The strain along [0001] under uniaxial stress at which Li8HfO6 (R-3) attains a chosen minimum direct gap

For Li8HfO6 (R-3), we searched for the strain along [0001] under uniaxial stress that brings the minimum direct gap to 5.53 eV, allowing a deviation of 0.01 eV, using PBE as implemented in VASP. Runs are available at 0, +1, +2 and +3 % and at no other settings.

The first run, at 0 %, gives 5.56 eV.

Because the first run was already at a limit of the range and came out too high, the remaining choices all fall on one side. +1 % was next in line and produced 5.53 eV.

This meets the target of 5.53 eV within the tolerance, which concludes the search.